The aim is to find the pressure at which SnAs (rock salt) has a density of 7.115 g/cm³, to within 0.020 g/cm³. The runs use PBEsol in VASP. We can only run the calculations at 0, 1, 2, 3 and 4 GPa.

The first run, at 0 GPa, gives 6.888 g/cm³. The value so far is too low. Since pressure raises the density, we move to 1 GPa, which gives 6.980 g/cm³. A straight line through the last two runs reaches the target at about 2.5 GPa. The nearest available setting is 2 GPa, which gives 7.068 g/cm³. A linear estimate based on the last two runs gives 2.5 GPa. Next is 3 GPa, the closest available setting, with a result of 7.152 g/cm³. No setting meets the tolerance. The target 7.115 g/cm³ falls between 2 GPa and 3 GPa, two neighbouring settings, and the closer of the two is 3 GPa at 7.152 g/cm³. Interpolating linearly between them gives about 2.6 GPa.